**Finding the strain along the line at right angles to a shortest lattice vector under uniaxial stress that gives W2MoSe3S3 (single layer) the wanted band gap**

The goal is a band gap of 1.78 eV for W2MoSe3S3 (single layer), within 0.01 eV. We vary the strain along the line at right angles to a shortest lattice vector under uniaxial stress and calculate each setting with GFN1-xTB in tblite 0.8.0. Only 0, +1.2, +2.4 and +3.6 % are available as settings for the runs.

We begin with 0 %, which gives 1.86 eV.

Our first run sits at an extreme setting, and its value comes out too high. Only settings on one side remain, so we try +2.4 % next, which gives 1.71 eV.

A straight line through the last two points meets the target at roughly +1.3 %. At +1.2 %, the nearest setting, we get 1.79 eV.

The result falls within the tolerance, and we stop after three runs.